For MgCd4O5 (Cm), the aim is a lattice parameter b of 3.4174 Å within 0.0070 Å. The pressure is varied, and each setting is calculated with PET-OMAD-S+D3(BJ) in UPET. We were able to run the calculations at 0, 2.5, 5 and 10 GPa, and at no other settings.

The first run, at 5 GPa, gives 3.3875 Å.

With the value too low, the choice of the next setting follows from the fact that pressure usually shortens the lattice parameters. Accordingly, 0 GPa is tried next, and it yields 3.4505 Å.

A straight line through the last two runs reaches the target at about 2.6 GPa. The nearest available setting is 2.5 GPa, which gives 3.4192 Å.

The result is close enough to the target of 3.4174 Å, and the search stops after three runs.